Calculations with PBE in CP2K show at which pressure the density of CoNi2RuSi8 (P2/m) comes to 5.145 g/cm³, within 0.010 g/cm³. The available settings are 0, 2.5, 5 and 7.5 GPa. No others can be used.

A first run at 5 GPa gives 5.229 g/cm³.

A value that is too high calls for a change of setting. Since pressure raises the density, the change went toward 2.5 GPa. This gave 5.151 g/cm³. This matches the target within the tolerance, so the search ends after two runs.